The aim was to identify which of 11 crystals of four elements had an effective hole mass of 1.407 mₑ within 0.050 mₑ. Candidates were calculated one after the other with LDA in SIESTA.

Earlier calculations had provided the minimum direct gap for every candidate, as summarised in the following table.

| candidate | structure | minimum direct gap (eV) |
|---|---|---|
| MgPb3Se2S2 | Cm | 1.1 |
| Al4SbAsP2 | Cm | 0.8 |
| AlGaIn2N4 | R3m | 0.5 |
| MgCu2SiS4 | I-42m | 1.9 |
| Ca3Ga2Cl2O5 | I4/mmm | 3.7 |
| Al2GaInS6 | P-3m1 | 1.0 |
| Al2Ga2InP5 | Imm2 | 1.4 |
| TiSnPb2O6 | I4mm | 2.6 |
| KMgBO3 | P6_3/mmc | 4.2 |
| LiScZr2O6 | C2/m | 3.4 |
| AlGaIn3N5 | R3m | 0.4 |

The selection relied on a trend observed earlier for crystals of four elements: where the minimum direct gap was larger, the effective hole mass was mostly larger as well. The calculation for AlGaIn3N5, the first candidate, yielded 0.211 mₑ. As the result was too low, Ca3Ga2Cl2O5 followed, with a larger minimum direct gap of 3.7 eV. It gave 1.397 mₑ. This crystal was therefore identified as the one sought, and the search ended after two runs.